### Locating a crystal with a set minimum direct gap among crystals of space group Pna2_1

This report covers a search among 13 crystals of space group Pna2_1 for a minimum direct gap of 2.853 eV within 0.100 eV. Each candidate is calculated separately with PBEsol in Quantum ESPRESSO. The candidates and their mean nearest-neighbour distances, as obtained in earlier calculations, are listed here.

```
candidate	mean nearest-neighbour distance (Å)
MgGeN2	1.9142
ZnSiN2	1.8137
MgSiN2	1.8273
LiGaO2	1.8791
CdTiO3	1.9688
NaGaO2	1.9592
SbO2	2.0033
ZnCl2	2.2632
CdP2	2.2911
MgSnN2	2.0721
SiO2	1.6199
GaCuO2	1.8797
ScInN2	2.1053
```

The choice of candidates follows a trend seen earlier for crystals of space group Pna2_1. Where the mean nearest-neighbour distance is larger, the minimum direct gap is mostly smaller. CdTiO3 is calculated first and gives 2.414 eV. Below target. The next candidate, MgGeN2, has a smaller mean nearest-neighbour distance of 1.9142 Å and returns 2.757 eV. This crystal meets the target, and no further candidates need to be checked.